**Tuning the density of CoNi2RuSi8 (R-3m) through the pressure**

To find the pressure at which CoNi2RuSi8 (R-3m) attains a density of 5.354 g/cm³, within 0.020 g/cm³, we performed a series of HSE06 calculations with the unnamed code. Since runs are possible only at 0, 3, 6, 9 and 12 GPa, the answer is restricted to these values.

Starting at 0 GPa, we obtain 5.281 g/cm³.
It is known that pressure raises the density. As the current result was too low, this pointed to 6 GPa as the next setting, and the run there gave 5.442 g/cm³.
A straight line through the last two results reaches the target at about 2.7 GPa. The nearest available setting is 3 GPa, which gives 5.364 g/cm³.
The calculation at 3 GPa gives 5.364 g/cm³, which satisfies the target of 5.354 g/cm³. In total, three runs were needed.